Using PBEsol in the unnamed code, we look for the pressure that brings the volume per atom of Nb2AlC (P6_3/mmc) to 13.67 Å³, allowing a tolerance of 0.03 Å³. It should be kept in mind that the calculations were restricted to 0, 0.3, 0.7, 1.5, 3, 5, 7.5 and 10 GPa.

A first calculation at 0 GPa gives a value of 14.34 Å³.

The current value is too high, and the physics offers a clear guide here: pressure lowers the volume per atom. Following this, the search turns to 0.3 GPa, where the value is 14.32 Å³.

A linear estimate from the last two results places the target near 10.05 GPa. We therefore run at 10 GPa, the closest available setting, and obtain 13.65 Å³.

The value falls within the tolerance, and the search stops here, having used three runs.